**Tuning the volume per atom of GaIn7As4P4 (Pmm2) by biaxial strain in the (001) plane**

To establish the biaxial strain in the (001) plane that gives GaIn7As4P4 (Pmm2) a volume per atom of 26.379 Å³, within 0.040 Å³, a series of PET-MAD-S 1.6 calculations is run in UPET 0.3.1. Calculations are available only at -0.8, 0, +0.8 and +1.6 %.

The search begins at 0 %, where the result is 26.304 Å³. Because stretching a crystal usually gives it more volume, a value that is too low points to +1.6 % as the next setting. This run gives 26.662 Å³. The target lies between the results at 0 % and +1.6 %, so the next run is made at +0.8 %, between the two. It gives 26.487 Å³. No available setting meets the target. The results for the adjacent settings 0 % and +0.8 % bracket 26.379 Å³, yet both fall outside the tolerance. The nearest result is that of 0 %, namely 26.304 Å³, and a straight line between the two results reaches the target at roughly +0.33 %.

For reference, all runs are collected in the table below in chronological order.

| strain (%) | volume per atom (Å³) |
|---|---|
| 0 | 26.304 |
| 1.6 | 26.662 |
| 0.8 | 26.487 |